We look for a crystal among 10 films that contain magnesium with an ionisation energy of 6.0 eV. A deviation of up to 0.1 eV is accepted. Each candidate is calculated separately with the unnamed plane-wave code at the PBE level.

Earlier calculations cover the band gap of each candidate. The values are collected in this table.

| candidate | crystal structure | film | band gap (eV) |
|---|---|---|---|
| MgS2(11-20) | R-3m | 21.9 Å | 0.97 |
| MgWO4(010) | P2/c | 5.8 Å | 3.93 |
| MgZnSe2(11-20) | R3m | 8.3 Å | 2.23 |
| MgZn2O3(010) | Imm2 | 19.6 Å | 1.51 |
| MgSe(110) | rock salt | 7.8 Å | 1.32 |
| MgZn3O4(11-20) | R-3m | 7.6 Å | 0.16 |
| MgZnO2(11-20) | P3m1 | 6.6 Å | 2.21 |
| MgCdTe2(11-20) | R3m | 7.0 Å | 1.85 |
| MgCd3HgTe5(100) | Imm2 | 7.0 Å | 1.25 |
| MgCd3O4(010) | Cm | 7.1 Å | 1.12 |

We pick candidates using earlier results for films that contain magnesium. In that group, band gaps and ionisation energies mostly rise together.

1. First up is MgS2(11-20), with an ionisation energy of 5.1 eV.
2. The value falls short. MgZnSe2(11-20) has a larger band gap, namely 2.23 eV. We calculate it and get 6.0 eV.

The result is close enough to the target. So this crystal is the one we wanted.